Aim of this experiment: find the biaxial strain in the (111) plane that brings the mean nearest-neighbour distance of Sn4Se3S (Pm-3m) to 3.0291 Å (tolerance 0.0010 Å). Method: SevenNet-0, as implemented in SevenNet 0.13.0. Keep in mind that calculations are possible at 0, +1.2, +2.4 and +3.6 % and at no other settings.

We start at 0 % and obtain 3.0040 Å. Known from physics: stretching a crystal usually moves its atoms apart. With the current value too low, the search moves to +1.2 % and obtains 3.0119 Å. A straight line through the two latest points gives about +3.8 %. We run the nearest available setting, +3.6 %, and get 3.0296 Å. That is close enough to the target, and no further run is needed.